Thickness of a film with (110) faces and the minimum direct gap of Na2Se (antifluorite)

Calculations with PBEsol, performed in GPAW 26.7.0, are used to determine the thickness of a film with (110) faces at which Na2Se (antifluorite) attains a minimum direct gap of 2.06 eV, within 0.01 eV. Before these calculations, the structures had been relaxed with r2SCAN. Results may be obtained at 4.8, 9.7, 14.5 and 19.3 Å, but not at intermediate or other settings.

The first run, at 19.3 Å, gives 2.03 eV.

The value from the first run was too low, and that run already used an extreme setting. So the search can only go one way. 9.7 Å comes next and gives 2.11 eV.

Since the target falls between the values at 9.7 Å and 19.3 Å, a run is made at 14.5 Å, which lies between these settings. It yields 2.06 eV.

This satisfies the tolerance. In total the search comprised three runs.